Among 9 films that contain phosphorus, a crystal with an electron affinity of 4.496 eV, within 0.020 eV, is sought. Calculations with rSCAN in GPAW are carried out for one candidate after another. The geometries were taken from an earlier relaxation with PBEsol.

For each candidate, the band gap had already been calculated. These values are collected in the table below.

| candidate | crystal structure | film | band gap (eV) |
|---|---|---|---|
| AlGaInP3(11-20) | P3m1 | 7.9 Å | 1.614 |
| GaInP2(11-20) | R3m | 8.0 Å | 1.583 |
| AlGa2AsP2(11-20) | P3m1 | 3.9 Å | 2.164 |
| Al4AsP3(010) | Cm | 7.8 Å | 1.608 |
| AlP(110) | zinc blende | 11.6 Å | 1.558 |
| BP(10-10) | wurtzite | 13.8 Å | 0.627 |
| GaAlP2(100) | Pmn2_1 | 5.8 Å | 1.409 |
| Ga4Sb2AsP(010) | Cm | 6.2 Å | 0.291 |
| GaP(110) | zinc blende | 17.3 Å | 1.331 |

A trend known from earlier results for films that contain phosphorus was used: a larger band gap mostly goes with a smaller electron affinity. First, Al4AsP3(010) is calculated, giving an electron affinity of 4.390 eV. With the result too low, GaP(110) is taken next, as its band gap of 1.331 eV is smaller. It gives 4.306 eV. The result for GaP(110) does not follow the rule of thumb and lies further from the target. Other factors besides the band gap evidently play a part. The search continues. Since the value is too low, a candidate with a smaller band gap is chosen. BP(10-10) (0.627 eV) gives 4.513 eV. The target 4.496 eV is thereby met, so this crystal was taken as the one looked for.